We search 11 crystals of space group P4/mmm that contain bromine for an elastic constant C11 of 25 GPa, within 2 GPa, calculating one candidate at a time with PBE in VASP.

From earlier calculations we already have the volume per atom of each candidate, and we put them in a table.

| candidate | volume per atom (Å³) |
|---|---|
| SrLi4Te2Br2 | 30.09 |
| Cs2IBr | 46.61 |
| Li6BrClO2 | 12.20 |
| Sc2PBr3 | 25.68 |
| CsCdIBr2 | 38.38 |
| NaCuBr2 | 22.97 |
| Rb2IBr | 41.10 |
| CsPbBr2Cl | 41.60 |
| SrLi4Se2Br2 | 26.09 |
| SrLi4S2Br2 | 23.89 |
| K2IBr | 37.03 |

Among crystals of space group P4/mmm that contain bromine, a larger volume per atom mostly goes with a lower elastic constant C11, judging by earlier results. That guides our choice here. Our first calculation, for Sc2PBr3, gives an elastic constant C11 of 120 GPa. That lands too high. We choose Cs2IBr, which has a larger volume per atom of 46.61 Å³, and get 24 GPa. So this is the crystal we are looking for, and we stop after two runs.